Our task is to find, among 11 crystals that contain strontium, a crystal with a refractive index of 2.100, within 0.020. Each candidate is calculated in turn with PBE, using VASP 6.6.1. Each candidate's band gap is already available from earlier calculations, and the table below sets these values out.

```
candidate                  band gap (eV)
Sr2TiSnO6 (Fm-3m)                   3.04
Sr2ZrHfO6 (Amm2)                    3.56
Sr2HfTiO6 (Fm-3m)                   2.47
SrZrO3 (cubic perovskite)           3.31
SrSnB2O6 (R-3)                      3.59
SrTiO3 (Amm2)                       2.01
BaSr2TiSn2O9 (P-3m1)                2.55
Sr4SeS3 (Pm-3m)                     2.42
SrTi2SnO6 (P4/mmm)                  1.56
SrTe (rock salt)                    1.77
Sr2Bi2BrClO4 (Amm2)                 3.24
```

Among crystals that contain strontium, a larger band gap has mostly gone together with a lower refractive index in earlier results. We use this trend to decide which candidate to try next.

The search opens with Sr2HfTiO6, whose calculated refractive index is 2.274. This is too high, so a crystal with a larger band gap is chosen next: Sr2TiSnO6, with a band gap of 3.04 eV. It gives 2.224. Since the result is too high, SrZrO3 comes next. Its band gap of 3.31 eV is larger. The calculation gives 2.141. A straight line through the last two results puts the target at a band gap of about 3.44 eV. Of the crystals left, Sr2ZrHfO6 comes nearest, with 3.56 eV, and it gives 2.108. The result lies close enough to the target of 2.100, and this crystal is therefore the one sought.